The runs below search 10 aluminium vacancies for one with a defect formation energy of 9.6 eV, within 0.4 eV. Candidates are taken in turn, and each is calculated with SevenNet-l3i5 in SevenNet.

The table below shows the outward shift of the neighbours of every candidate, as known from earlier calculations.

```
candidate,crystal structure,defect,mean outward shift of neighbours (Å)
Al5Co4Ni,P4/m,"Al vacancy (8-fold site), cell of 29 atoms",-0.03
Al4GaInN6,Cm,"Al vacancy (site 1 of 4), cell of 23 atoms",0.17
AlInO3,R3c,"Al vacancy, cell of 39 atoms",0.16
Al5GaAs5P,P3m1,"Al vacancy (site 5 of 5), cell of 35 atoms",0.15
Al4SnO8,C2/m,"Al vacancy (4-fold site), cell of 38 atoms",0.16
Al2Ga2SiO8,C2/m,"Al vacancy, cell of 25 atoms",0.17
AlGa3P4,P-4m2,"Al vacancy, cell of 31 atoms",-0.20
Al3Ga2Sb4As,R3m,"Al vacancy (site 1 of 3), cell of 29 atoms",-0.28
AlF3,R-3c,"Al vacancy, cell of 31 atoms",0.07
Al2NiCuPt,P3m1,"Al vacancy (next to 3 Al, 3 Cu, 2 Ni and 3 Pt), cell of 29 atoms",-0.01
```

Among aluminium vacancies, earlier results indicate that a larger outward shift of the neighbours mostly goes with a higher defect formation energy, so the search was steered by the outward shift of the neighbours of each candidate.

The search begins with the Al vacancy in Al2NiCuPt, and the calculation gives 3.2 eV. Since the value lies below the target, the search moves to a larger outward shift of the neighbours and takes the Al vacancy in Al4GaInN6 (0.17 Å), which yields 9.5 eV. With this the search ended, since this crystal meets the target of 9.6 eV, after two runs in total.